Which of 9 sulfur-doped crystals has a change in volume per atom of 2.71 %, within 0.20 %? We calculate the change in volume per atom one candidate at a time with LDA in VASP.

We start from the distance to the site's neighbours of the candidates, which earlier calculations provide and the following table shows.

| candidate | crystal structure | defect | mean distance to neighbours (Å) |
|---|---|---|---|
| Si2GeN4 | P2_1/m | S-doped, cell of 28 atoms | 2.3160 |
| AlN | wurtzite | S-doped, cell of 36 atoms | 2.2435 |
| Si5GeN8 | Pm | S-doped, cell of 42 atoms | 2.1101 |
| Ga3Sb2As | P3m1 | S-doped, +3% biaxial strain in the (0001) plane, cell of 24 atoms | 2.5095 |
| GaInSb2 | R3m | S-doped, cell of 28 atoms | 2.5664 |
| Mg2SnPCl3 | P4/mmm | S-doped, cell of 28 atoms | 2.7401 |
| SiGe | P3m1 | S-doped, cell of 24 atoms | 2.4725 |
| YSc2AlN4 | Pmmm | S-doped, cell of 32 atoms | 2.3962 |
| GaInSbAs | P3m1 | S-doped, cell of 36 atoms | 2.5881 |

To choose candidates, we use a trend from earlier results: among sulfur-doped crystals, a larger distance to the site's neighbours mostly comes with a smaller change in volume per atom.

S-doped GaInSbAs comes first. Its change in volume per atom is 0.41 %. The value lies below the target, so the next candidate has a smaller distance to the site's neighbours: S-doped YSc2AlN4 at 2.3962 Å, giving 2.84 %. That matches the target 2.71 % within the tolerance, and the search stops at this crystal after two runs.